At which shear strain between [001] and [100] does the mean nearest-neighbour distance of BaSrZr2O6 (P4/mmm) come to 2.2422 Å, within 0.0008 Å? This is answered with calculations in UPET, using PET-MAD-S 1.6. Runs can be carried out at 0, +2.25, +4.5 and +6.75 % and at no other settings.

The first setting tried is 0 %. The calculation gives 2.2493 Å. With the starting setting at the edge of what is available and its result above the target, the search can only proceed in one direction. It moves to +4.5 %, where the calculation returns 2.2403 Å. Between 0 % and +4.5 % the value crosses the target. The next setting, +2.25 %, lies in that range. It yields 2.2445 Å. Settings +2.25 % and +4.5 % sit next to each other in the range. Their results bracket the target of 2.2422 Å. Yet both are outside the tolerance. We report +4.5 % as the closest, with 2.2403 Å. A linear estimate between them gives about +3.5 %.

The table below lists all runs described above, in the order in which they were made.

```
strain (%)  mean nearest-neighbour distance (Å)
0                                        2.2493
4.5                                      2.2403
2.25                                     2.2445
```